This search goes through 12 crystals of the Cu3Au type to find one with a shear modulus of 93.3 GPa, within 4.0 GPa. Candidates are calculated one by one with PBEsol, using CP2K 2026.2.

Earlier calculations give the formation energy of each candidate, as listed below.

| candidate | formation energy (eV/atom) |
|---|---|
| AlNi3 | -0.4507 |
| AlPd3 | -0.6396 |
| Cd3Mo | 0.3583 |
| TiPd3 | -0.6774 |
| CaIn3 | -0.3566 |
| InCd3 | 0.0297 |
| TiNi3 | -0.4924 |
| NbCd3 | 0.1200 |
| TaCd3 | 0.2786 |
| SnPb3 | -0.0172 |
| AgPb3 | 0.1084 |
| TiAl3 | -0.3812 |

Among crystals of the Cu3Au type, a higher formation energy mostly goes with a lower shear modulus, as earlier results show. We use this to choose among the candidates.

We start with TiNi3, which gives 111.0 GPa. This is too high, so the next candidate should have a higher formation energy. We take TiAl3, whose formation energy is -0.3812 eV/atom. It gives 72.9 GPa. From the last two results, a straight line points to a formation energy near -0.4407 eV/atom. AlNi3 is nearest among those left, with -0.4507 eV/atom, and gives 95.1 GPa. This crystal meets the target of 93.3 GPa within the tolerance. The search ends here, after three runs.